Which of 14 crystals of space group R3m has a formation energy of -1.70 eV/atom within 0.05 eV/atom? Candidates are calculated one at a time with PET-OMat-S+D3(BJ) in UPET 0.3.1.

For each candidate, volume per atom is already available from earlier calculations:

<table>
<tr><th>candidate</th><th>volume per atom (Å³)</th></tr>
<tr><td>Y2ScGaN4</td><td>12.3</td></tr>
<tr><td>ScGaN2</td><td>13.0</td></tr>
<tr><td>GaBiTe2Se</td><td>28.0</td></tr>
<tr><td>LuAgTeSe</td><td>24.8</td></tr>
<tr><td>Ga2TeSe</td><td>27.0</td></tr>
<tr><td>Ga3P3H2</td><td>17.3</td></tr>
<tr><td>BiAsTe2Se</td><td>28.6</td></tr>
<tr><td>Cd4HgS5</td><td>25.3</td></tr>
<tr><td>GaSbTe2S</td><td>26.2</td></tr>
<tr><td>MnBiSbTe4</td><td>30.0</td></tr>
<tr><td>InAlSb2</td><td>32.0</td></tr>
<tr><td>In5As2P3</td><td>26.7</td></tr>
<tr><td>Y2ScAlN4</td><td>12.0</td></tr>
<tr><td>Mg2PCl</td><td>24.2</td></tr>
</table>

Among crystals of space group R3m, volume per atom and formation energy mostly rise together in earlier results: a larger volume per atom goes with a higher formation energy. The search uses this. MnBiSbTe4 is calculated first. Its formation energy is -0.17 eV/atom. The last value is too high. Moving to a smaller volume per atom, the next candidate is Y2ScAlN4, with 12.0 Å³. It gives -1.70 eV/atom. The target of -1.70 eV/atom is met by this crystal, and the search stops here.